At which biaxial strain in the (001) plane does the volume per atom of ZrHfO4 (P-4m2) come to 10.99 Å³, within 0.02 Å³? Calculations with LDA, carried out in the unnamed code, are used to answer this. Runs are possible at 0, +0.8, +1.6 and +2.4 %, and at no intermediate or other setting.

A first run is made at +2.4 %. It gives 11.12 Å³. The current value is too high. It is known that stretching a crystal usually gives it more volume, so the search continues with +0.8 %, which yields 10.85 Å³.

The straight line through the two most recent results meets the target at roughly +1.63 %. At +1.6 %, the nearest setting available, the result is 10.98 Å³. This result is acceptable within the tolerance, which ends the search.